Our task is to find, among 12 crystals that contain magnesium, a crystal whose maximum atomic spin moment is 1.80 μB, within 0.10 μB. Each candidate is calculated in turn with PBE+U, using VASP 6.6.1. Earlier calculations have already provided the volume per atom for all candidates. They are collected in the following table.

| candidate | structure | volume per atom (Å³) |
|---|---|---|
| MgFeAg2F7 | Ima2 | 13.85 |
| MgV3CdO8 | P6_3mc | 11.82 |
| Mg2V2CuO8 | P2_1/c | 11.60 |
| Mg4MnO5 | P3m1 | 12.57 |
| Gd2Mg17Tc4 | I-42m | 22.37 |
| Mg2Nb2NiO8 | C2/c | 11.37 |
| Mg2CdCo2O5 | P1 | 10.58 |
| MgTiCrO5 | P-1 | 12.82 |
| Mg8FeCoO10 | Cm | 12.28 |
| MgNb2V2O9 | Cmc2_1 | 11.28 |
| MgCrHgF6 | P4_2nm | 13.94 |
| K2MgMnF6 | P4/mmm | 14.40 |

Among crystals that contain magnesium, a larger volume per atom has mostly gone together with a larger maximum atomic spin moment in earlier results, and this guides our choice. First we calculate MgFeAg2F7 and find 4.42 μB. Since we are above the target, we choose a crystal with a smaller volume per atom. MgNb2V2O9, at 11.28 Å³, gives 1.88 μB. This crystal meets the requirement, which completes the search.